### Nitrogen-doped crystals screened for a given substitution energy

This page records a search among 10 nitrogen-doped crystals for a substitution energy of 1.1 eV, within 0.2 eV. Each candidate is calculated in turn with MACE-MPA-0 in MACE.

From earlier calculations, the following values of change in volume per atom are available for the candidates:

| candidate | crystal structure | defect | change in volume (%) |
|---|---|---|---|
| RhIr3O8 | Cmmm | N-doped, cell of 24 atoms | 0.171 |
| C | diamond | N-doped, cell of 54 atoms | -0.002 |
| BaTiO3 | Cmm2 | N-doped, +2.4% biaxial strain in the (110) plane, cell of 30 atoms | 0.261 |
| Ti2CS | P6_3/mmc | N-doped, cell of 32 atoms | -0.483 |
| Sr2Cu3O5 | Cmmm | N-doped, cell of 40 atoms | 0.071 |
| Si7C | P-4m2 | N-doped, cell of 32 atoms | -0.010 |
| TiTa3Al2C2 | P3m1 | N-doped, cell of 32 atoms | -0.414 |
| GdTaO4 | C2/c | N-doped, cell of 24 atoms | 0.339 |
| NbVC2 | P-6m2 | N-doped, cell of 36 atoms | -0.338 |
| YB2 | P6/mmm | N-doped, −1% biaxial strain in the (0001) plane, cell of 24 atoms | -0.706 |

Among nitrogen-doped crystals, a larger change in volume per atom has mostly been found together with a higher substitution energy in earlier results. The choice of the next candidate was guided by this.

N-doped Si7C is calculated first, and its substitution energy comes out as -0.8 eV. With the result below the target, N-doped BaTiO3 is calculated next, as its change in volume per atom of 0.261 % is larger. This yields 4.6 eV. Following a straight line through the last two results, a change in volume per atom of about 0.085 % should fit. N-doped Sr2Cu3O5, with 0.071 %, is the nearest remaining and gives 3.6 eV. Since the value is too high, a smaller change in volume per atom is looked for. N-doped C (-0.002 %) is chosen and gives 1.2 eV. Since the result lies within the tolerance of the target, the search among the crystals is ended here, after four runs.